**Screening crystals that contain lead by band gap**

Find one of 14 crystals that contain lead whose band gap is 2.11 eV, within 0.10 eV. You compute the candidates one after another using HSE06@PBE in GPAW 26.7.0. You start from structures that were already relaxed with PBEsol. You start from the known mean atomic masses of the candidates, listed below.

| candidate | mean atomic mass (u) |
|---|---|
| Cd2Pb2SeS3 (P3m1) | 101.80 |
| Sr2HfPbO6 (I4/m) | 65.69 |
| RbPbI2Br (P4/mmm) | 125.27 |
| Pb3SeS2 (I4/mmm) | 127.45 |
| Ge2PbTe2Se (P1) | 114.44 |
| ZrHfPb2O6 (Pm) | 78.01 |
| HfAl2PbO6 (R32) | 53.56 |
| Pb3TeSeS (I4mm) | 143.37 |
| PbGeO3 (C2/m) | 65.57 |
| Pb4Te3S (Pm) | 155.46 |
| Cd2PbS3 (Imm2) | 88.03 |
| MgPbSb4O12 (P-31m) | 50.59 |
| Pb4Te2SeS (C2/m) | 149.38 |
| Cs2GePbI2Br4 (I4/mmm) | 111.91 |

Among crystals that contain lead, those with a higher mean atomic mass mostly have a smaller band gap in earlier results, and this guides our choice. For Pb3TeSeS, the first candidate, you obtain 0.47 eV. That is too low, so the next candidate has a lower mean atomic mass: Cd2Pb2SeS3, with 101.80 u. It gives 1.87 eV. A straight line through the two latest results reaches the target at a mean atomic mass of about 94.67 u. The best match left is Cd2PbS3 (88.03 u), and it yields 2.41 eV. The search ends here without a match. The results so far and the rule that guides the search place the mean atomic mass of the wanted crystal between 88.03 u and 101.80 u, but none of the untried candidates lies in that range. The closest result is that of Cd2Pb2SeS3, at 1.87 eV.